For Bi2SeO2 (I4/mmm), the volume per atom is to be brought to 18.28 Å³, within 0.01 Å³, by choice of strain along [100] under uniaxial stress. Each run is a calculation with HSE06 in the unnamed plane-wave code. Only the following settings are available for calculation: -1.5, -0.75, 0, +0.75 and +1.5 %.

Starting at 0 % gives 18.39 Å³. With the value too high, the next setting is chosen on the side indicated by physics: stretching a crystal usually gives it more volume. This gives −0.75 %, with the result 18.33 Å³. A line through the last two points meets the target at about −1.37 %. The run at −1.5 %, the nearest setting, yields 18.28 Å³. The result lies within the tolerance, and the search stops here, after three runs.

The following table gives all runs in chronological order.

| strain (%) | volume per atom (Å³) |
|---|---|
| 0 | 18.39 |
| −0.75 | 18.33 |
| −1.5 | 18.28 |